My aim in this section is to find the thickness of a film with (11-20) faces at which Ta2AsP (P-6m2) attains a work function of 4.280 eV, to within 0.010 eV. The calculations were done with PBEsol, using VASP. The available data are limited to the settings 5, 6.6, 8.3 and 10 Å.

The first run, at 8.3 Å, gives 4.341 eV. As the value is too high and its dependence on the setting is not yet known, I made a second run at 6.6 Å. It gives 4.480 eV. That step moved the value away from the target. The next run was therefore on the other side, at 10 Å, and gives 4.280 eV. With this result inside the tolerance, no further runs are needed. The search took three runs.